The aim is to find the biaxial strain in the (001) plane for which Ca2TiSiO6 (Fm-3m) has an effective electron mass of 1.10 mₑ, with a tolerance of 0.01 mₑ. Each run is a calculation with PBE in SIESTA 5.4.2. The crystal structures were relaxed beforehand with a different method, r2SCAN. Keep in mind that runs exist for 0, +1.5, +3 and +4.5 % only.

At 0 %, the first run gives 0.98 mₑ. The first run was made at an extreme setting, and the result was below the target. Only one side of the range is left to try. With +3 % the value is 1.06 mₑ. Drawing a straight line through the last two results, we expect the target at about +4.5 %. The run at +4.5 %, the nearest setting we can use, gives 1.10 mₑ. This is within the tolerance, so the search stops here.